**Shear strain between [010] and [001] required for a given minimum direct gap of TiO2 (Pbca)**

Target: a minimum direct gap of 4.18 eV for TiO2 (Pbca), within 0.01 eV. Variable: shear strain between [010] and [001]. Method: B3LYP in Quantum ESPRESSO 7.5. The structures used here come from a prior relaxation with r2SCAN. Only the settings 0, +2.25, +4.5 and +6.75 % are accessible to the calculations.

At +6.75 %, the first calculation yields 4.33 eV. The first run used the outermost setting and gave a value that is too high. Only settings on one side remain, so the next run uses +4.5 %. It gives 4.22 eV.

The last step moved the value in the right direction but not far enough. The next run goes further, to +2.25 %, and gives 4.16 eV. The target of 4.18 eV lies between the results for +2.25 % and +4.5 %, two neighbouring settings, but neither result is within the tolerance. The search ends without a match. The closest result is 4.16 eV, from +2.25 %. A straight line between the two results reaches 4.18 eV at about +3.0 %.